Which of 10 crystals of space group Immm has a mean nearest-neighbour distance of 2.762 Å, within 0.030 Å? The mean nearest-neighbour distance is calculated with PET-MAD-S 1.6 in UPET, one candidate at a time.

Known values of mean atomic mass for all candidates are as follows.

\begin{tabular}{lr}
\hline
candidate & mean atomic mass (u) \\
\hline
TiMo3 & 83.93 \\
Lu2Se3 & 117.37 \\
Sr2PdO3 & 54.94 \\
Na2Au3 & 127.38 \\
AlRu3 & 82.55 \\
MgHfB4 & 41.01 \\
Zr2NbCN2 & 52.56 \\
Sr2CuO3 & 47.80 \\
SiGe2SnO8 & 35.00 \\
HfTi3O8 & 37.51 \\
\hline
\end{tabular}

For crystals of space group Immm, earlier results indicate that the mean nearest-neighbour distance is mostly larger where the mean atomic mass is higher, which informs the choice of candidate. First, Na2Au3 is calculated, giving 2.830 Å. Since the result is too high, Lu2Se3 is chosen for its lower mean atomic mass (117.37 u). It gives 2.793 Å. TiMo3 follows, as its mean atomic mass of 83.93 u is lower and the last result was too high. The result is 2.704 Å. After three runs, no crystal matching the target of 2.762 Å was found. The results and the search rule place the required mean atomic mass between 83.93 u and 117.37 u. No remaining candidate lies in this interval. Closest so far: Lu2Se3, with 2.793 Å.